Find the pressure for which the volume per atom of Ti (P6/mmm) equals 15.9 Å³, within 0.1 Å³. The calculations use PBEsol and run in VASP 6.6.1. A calculation is possible at 0, 2, 4 and 8 GPa, but at no other setting.

Start with 0 GPa. The calculation returns 16.5 Å³. The value so far is too high. We know that pressure lowers the volume per atom. So the next setting is 4 GPa, on the side this points to. It gives 15.9 Å³. The result lies within the tolerance. We are done after two runs.